The maximum zone-centre phonon frequency without LO shift of YZrHf2 (Pmm2) is to reach 175.59 cm⁻¹, within 0.80 cm⁻¹, by a suitable choice of strain along [001] under uniaxial stress. Calculations with PET-MAD-S 1.6 in UPET 0.3.1 find it. Only the settings 0, +1.2, +2.4 and +3.6 % can be used for runs.

The first run, at 0 %, gives 180.73 cm⁻¹.

Since the first run sat at the end of the range and came out too high, the search can move in one direction only. Step: +1.2 %, giving 175.62 cm⁻¹.

This lies within the tolerance, so the search ends after two runs.